The question here is which biaxial strain in the (0001) plane brings the volume per atom of FeCl2 (P-3m1) to 19.485 Å³, within 0.040 Å³. I ran rev-vdW-DF2 in VASP to find it. The available runs cover -3, -2, -1 and 0 % and nothing in between.

My first calculation is at 0 %. It gives 20.255 Å³. At this point the value was too high, and it is known that stretching a crystal usually gives it more volume. Following that, I tried -1 %, which gave 19.992 Å³. The linear estimate from the last two points is -2.9 %. I take -3 % as the nearest available setting. It gives 19.472 Å³. This lies close enough to the target of 19.485 Å³, and I stopped after three runs.